Tuning the volume per atom of Hf (hcp) by pressure

At which pressure does the volume per atom of Hf (hcp) come to 21.9 Å³, within 0.1 Å³? We answer this with calculations using r2SCAN in GPAW 26.7.0. Calculations were possible only at 0, 1.5, 3 and 4.5 GPa.

Starting with 1.5 GPa, we get 22.2 Å³. The value so far is too high. Since pressure lowers the volume per atom, the next setting should lie on the side that corrects this, so we try 3 GPa, which gives 21.9 Å³. The result is within the tolerance, so the search is complete after two runs in total.